Finding a crystal with a target formation energy among crystals that contain gallium

This section identifies a crystal among 11 crystals that contain gallium whose formation energy equals -0.295 eV/atom within 0.020 eV/atom. Each candidate is calculated in turn with RPBE+D3 in VASP. The table below gives the mean nearest-neighbour distance of every candidate from earlier calculations.

| candidate | mean nearest-neighbour distance (Å) |
|---|---|
| AlGaIn2S6 (P-6m2) | 2.455 |
| Ga4SbAs3 (P3m1) | 2.506 |
| GaInSb2 (R3m) | 2.728 |
| AlGaIn2O6 (P-6m2) | 1.987 |
| Ga2SbAs (P-4m2) | 2.553 |
| GaAs (zinc blende) | 2.477 |
| AlGaIn2Se6 (P-6m2) | 2.599 |
| GaCuS2 (Pmn2_1) | 2.434 |
| GaP (zinc blende) | 2.374 |
| Ga2TeSe (R3m) | 2.525 |
| GaInS2 (Pmn2_1) | 2.411 |

The choice follows a trend from earlier results: among crystals that contain gallium, a larger mean nearest-neighbour distance mostly comes with a higher formation energy.

For GaP, the first candidate, the calculation gives -0.446 eV/atom. The value falls short of the target. We therefore choose GaCuS2, whose mean nearest-neighbour distance is larger at 2.434 Å, and obtain -0.289 eV/atom. The crystal thus meets the target of -0.295 eV/atom, and no further candidate is needed.